For Ti2CN (R-3m), the thickness of a film with (11-20) faces yielding a work function of 3.55 eV to within 0.01 eV is sought. r2SCAN+D3(BJ)-ATM calculations with the unnamed plane-wave code are used for this purpose. The accessible settings were limited to 4.5, 6, 7.5 and 9 Å, and no intermediate values were considered.

The first run, at 7.5 Å, gives 3.57 eV.

The result is too high. Since a single run does not indicate which direction to take, a further calculation at 4.5 Å is made, yielding 3.84 eV.

As the value moved away from the target, the search is turned around, and the next run at 9 Å yields 3.55 eV.

With this value, the target of 3.55 eV is reached within the tolerance after three runs, and the search was stopped.